To find the biaxial strain in the (0001) plane at which AlInP2 (R3m) has a density of 3.768 g/cm³ (within 0.010 g/cm³), I ran a series of PBE calculations with VASP 6.6.1. Keep in mind that the available settings are limited to -4.5, -3, -1.5 and 0 %.

The search begins at -4.5 %, which gives 3.847 g/cm³. Because stretching a crystal usually lowers its density, a result that is too high points toward -3 %. Running that setting gives 3.761 g/cm³. This is close enough to the target of 3.768 g/cm³, and the search ends after two runs. An interpolation between the calculated points places exactly 3.768 g/cm³ at about -3.12 %.